The question is which of 12 crystals that contain magnesium has an effective electron mass of 0.172 mₑ, within 0.020 mₑ. We calculate the effective electron mass with PBEsol in VASP, one candidate at a time.

Earlier calculations already give the band gap for every candidate. These values are collected here.

| candidate | structure | band gap (eV) |
|---|---|---|
| MgGeSbAs | P-4 | 0.44 |
| Mg4Ga2Ag2Se3S5 | P1 | 1.80 |
| Ca2MgCd2HgO6 | Cm | 0.75 |
| MgZn3Si2Ge2O12 | P1 | 2.87 |
| Mg2CdHgTe4 | Cm | 0.95 |
| BaLi2MgP2O8 | P-3 | 5.85 |
| Mg2ZnTe3 | I-4m2 | 1.75 |
| Mg2ScGa3O8 | R-3m | 3.26 |
| Mg3SeS2 | I-4m2 | 2.86 |
| MgZrAl2O6 | P4/mmm | 1.94 |
| KMgHBr2 | Pmmm | 3.94 |
| Mg3ZnS2O2 | Cmmm | 2.16 |

We let earlier results guide the search. For crystals that contain magnesium, those with a larger band gap have mostly shown a larger effective electron mass.

Our first calculation was for Mg2ZnTe3. Its effective electron mass is 0.145 mₑ.

The target lies higher, so we went to a crystal with a larger band gap: MgZrAl2O6, at 1.94 eV, which gives 0.658 mₑ.

That is too high, so the next candidate should have a smaller band gap. We chose Mg4Ga2Ag2Se3S5, whose band gap is 1.80 eV, and it gives 0.182 mₑ.

This is within the tolerance, so this crystal is the one sought.